## Strain along [010] under uniaxial stress as a control of the mean nearest-neighbour distance in TaNb2P3 (Cm)

Using PBEsol in VASP, we search for the strain along [010] under uniaxial stress at which TaNb2P3 (Cm) has a mean nearest-neighbour distance of 2.5048 Å, to within 0.0008 Å. Calculations are available only at -4.5, -3, -1.5 and 0 %.

The first run, at −1.5 %, gives 2.5107 Å.

The value so far is too high. Since stretching a crystal usually moves its atoms apart, the next run used −3 %, which gave 2.5044 Å.

The value of 2.5044 Å at −3 % meets the target. In total, two runs were needed.